Finding the strain along [11-20] under uniaxial stress that gives TaWSe4 (P-6m2) its wanted volume per atom

Calculations with PBE+D3(BJ) in GPAW 26.7.0 tell us at which strain along [11-20] under uniaxial stress the volume per atom of TaWSe4 (P-6m2) equals 20.565 Å³ within 0.020 Å³. The available runs use -1.5, -0.75, 0, +0.75 and +1.5 %, and nothing lies in between.

Starting at −0.75 %, we find 20.345 Å³. The current result is too low. Since stretching a crystal usually gives it more volume, the next run moves to 0 %, which gives 20.423 Å³. From a straight line through the last two points, the target lies at about +1.37 %. The nearest setting, +1.5 %, gives 20.570 Å³. This lies within the tolerance, so the search stops after three runs.